Selection of crystals of space group P2_1 by Debye temperature

Among 10 crystals of space group P2_1, one is sought whose Debye temperature lies within 10 K of 220 K. Candidates are calculated one after the other, using PET-OMAD-S in UPET 0.3.1.

Below is the mean nearest-neighbour distance for every candidate. These values were calculated earlier.

```
candidate  mean nearest-neighbour distance (Å)
HfWO4                                    2.035
GaRu2P                                   2.331
Pt2AsN3                                  1.750
IrMoGe2                                  2.489
WMoO6                                    1.783
GeSn                                     2.588
Pd2TeSe2S                                2.367
Cd2SiGeN4                                1.898
HfSnS4                                   2.500
Cu3PS4                                   2.151
```

Within crystals of space group P2_1, the Debye temperature is mostly lower where the mean nearest-neighbour distance is larger. Earlier results show this trend. It guides which candidate comes next.

Starting with Cd2SiGeN4 gives 501 K. The result is above the target. The next candidate should have a larger mean nearest-neighbour distance. GeSn, at 2.588 Å, gives 221 K. This crystal is the match. The search took two runs.